Search over pressure for a wanted density of AlB3PN3 (Imm2)

Which pressure gives AlB3PN3 (Imm2) a density of 2.701 g/cm³ within 0.010 g/cm³? Runs with GFN1-xTB in tblite answer this. Runs are possible only at 0, 1.5, 3, 4.5 and 6 GPa.

At 0 GPa the value is 2.470 g/cm³.

The value so far is too low. Since pressure raises the density, the next setting is 1.5 GPa, which gives 2.566 g/cm³.

By a straight line through the last two runs, the target lies at about 3.6 GPa. Run at 3 GPa, the nearest available: 2.638 g/cm³.

A straight line through the last two runs reaches the target at about 4.3 GPa. The nearest available setting, 4.5 GPa, gives 2.697 g/cm³.

That matches 2.701 g/cm³ within tolerance, and the search stops here, after four runs.